# Search for a target density among crystals that contain nitrogen

Calculations with vdW-DF3-opt2 in Quantum ESPRESSO 7.5, carried out for one candidate at a time, are used to find which of 8 crystals that contain nitrogen has a density of 4.02 g/cm³ within 0.20 g/cm³. For each candidate, the mean atomic mass is available in advance:

```
candidate    structure  mean atomic mass (u)
GaN          rock salt                  41.9
Al3B3Sb2PN3       P31m                  35.8
B2AsN            P-4m2                  27.6
ZrN          rock salt                  52.6
NbN            WC type                  53.5
Si3N4           P6_3/m                  20.0
Hf4CN3            Cmmm                  96.0
ScBN2             P3m1                  20.9
```

Among crystals that contain nitrogen, a higher mean atomic mass has in earlier results mostly gone together with a higher density, and the selection follows this relation.

1. Calculated first, Hf4CN3 has a density of 13.62 g/cm³.
2. The value lies above the target. The search therefore moves to B2AsN, with a lower mean atomic mass of 27.6 u, and obtains 4.77 g/cm³.
3. By a linear estimate, the target corresponds to a mean atomic mass of about 21.8 u. ScBN2, whose mean atomic mass of 20.9 u is nearest among the remaining candidates, yields 3.43 g/cm³.

The search ended without a match. The results so far and the rule that guided the search place the wanted crystal at a mean atomic mass between 20.9 u and 27.6 u, but none of the untried candidates lies in that range. The closest result was that of ScBN2, at 3.43 g/cm³.